Which pressure gives ZrTi2VSi4 (Pmm2) a volume per atom of 14.040 Å³, within 0.070 Å³? This is determined with LDA in CP2K. No settings other than 0, 4, 8 and 16 GPa are available for runs.

Starting at 0 GPa gives 14.660 Å³. The current value is too high. It is known that pressure lowers the volume per atom. The next setting is therefore 4 GPa, giving 14.259 Å³. By a straight line through the last two runs, the target lies near 6.2 GPa. At 8 GPa, the nearest available setting, the result is 13.904 Å³. No available setting gives 14.040 Å³ within the tolerance. It falls between the results for 4 GPa and 8 GPa, and the closer of these is 8 GPa, with 13.904 Å³. Linear interpolation suggests about 6.5 GPa.